## Screening films with (010) faces by minimum direct gap

Search over 12 films with (010) faces for a minimum direct gap of 2.5 eV, within 0.1 eV. One PBEsol calculation per candidate, run in the unnamed plane-wave code. The table lists the mean nearest-neighbour distance of each candidate, taken from earlier calculations.

```
candidate           crystal structure    film  mean nearest-neighbour distance (Å)
InAgS2(010)                    Pna2_1   8.2 Å                               2.4345
AlGa4SbAs4(010)                    Cm   4.1 Å                               2.4204
YNbO4(010)                       C2/c   5.5 Å                               1.9037
ZrTiPb2O6(010)                   Amm2  16.0 Å                               2.0291
ZnHg3Te2Se2(010)                   Cm   8.7 Å                               2.5638
NaLi2Sc3N3Cl3(010)                 Cm  15.0 Å                               2.1856
SrCaZn4P4(010)                   C2/m   8.0 Å                               2.4724
NaCdSb(010)                      Pnma   9.4 Å                               2.9227
Ag2SnTe2Se(010)                Cmc2_1  20.1 Å                               2.6464
Pb2Bi2Te5(010)                     Cm   6.3 Å                               2.9379
Sn2S3(010)                       Pnma   7.6 Å                               2.4471
Sc3AlN4(010)                     C2/m   4.6 Å                               2.0112
```

In earlier results for films with (010) faces, mean nearest-neighbour distance and minimum direct gap mostly move in opposite directions: a larger mean nearest-neighbour distance goes with a smaller minimum direct gap. The next candidate is chosen on that basis. Run 1, InAgS2(010): 1.2 eV. Below target. Next is ZrTiPb2O6(010), with a smaller mean nearest-neighbour distance of 2.0291 Å: 2.4 eV. This crystal matches the target within the tolerance, which ends the search after two runs.